For Y2CuAuSb4 (P-4m2), the density depends on the biaxial strain in the (001) plane. Using PBEsol in VASP, we search for the biaxial strain in the (001) plane that gives 8.35 g/cm³, within 0.01 g/cm³. Consider only 0, +1, +2 and +3 %, since runs at any other setting are not possible here.

Start with 0 %. The result is 8.47 g/cm³. The current result is too high. It is known that stretching a crystal usually lowers its density. The search therefore moves to +1 %, which gives 8.42 g/cm³.

A linear estimate based on the last two runs gives about +2.4 %. At +2 %, the nearest available setting, the result is 8.35 g/cm³. This meets the target of 8.35 g/cm³ within the tolerance. The search ends after three runs.